For Hf3N4 (Fd-3m), the share of Hf replaced by Zr is to be found at which the lattice parameter a comes to 9.0023 Å ± 0.0060 Å. Each setting is calculated with PBEsol in VASP. The possible settings for a run are limited to 0, 33.3, 66.7, 83.3 and 100 %, so the answer has to be found among these values.

We begin at 0 %, which yields 8.9840 Å. The starting setting was the most extreme one available, and the value it produced was too low. It follows that the answer must lie among the settings on one side only. The next step therefore takes 66.7 %, with the result 9.0512 Å. A linear estimate from the last two points puts the target near 18 %, so the run is made at 33.3 %, the closest setting available, and gives 9.0154 Å. No available setting meets the target. The neighbouring settings 0 % and 33.3 % give results on either side of 9.0023 Å, yet both fall outside the tolerance. Of the two, 33.3 % comes closest at 9.0154 Å, and linear interpolation places the target at about 19 %.

For reference, every run from the steps above is collected here in the order it was made.

```
share replaced (%)   a (Å)
0                   8.9840
66.7                9.0512
33.3                9.0154
```